### Finding the biaxial strain in the (0001) plane that gives ZnGeO3 (R-3) the wanted birefringence

To find out at which biaxial strain in the (0001) plane the birefringence of ZnGeO3 (R-3) equals -0.08 within 0.01, a series of r2SCAN runs was made in the unnamed code. The available runs cover -2.4, -1.2, +1.2 and +2.4 %, and nothing in between or beyond.

The first run, at +1.2 %, gives -0.06. Too high so far. To see which way the value moves, we add a run at +2.4 %, which gives -0.08. That result is within the tolerance, which ends the search.